For ZnS (rock salt), we look for the biaxial strain in the (001) plane at which the density equals 5.133 g/cm³ within 0.007 g/cm³. Each run uses r2SCAN+D3(BJ) in GPAW 26.7.0. Our calculations admit no settings other than -2.4, -1.6, -0.8 and 0 %.

We start the search at 0 %, which gives 5.090 g/cm³. The value so far is too low. Since stretching a crystal usually lowers its density, the next run moves to −0.8 %, which gives 5.136 g/cm³. The value falls within the tolerance, which concludes the search. The runs, interpolated, give 5.133 g/cm³ exactly at about −0.748 %.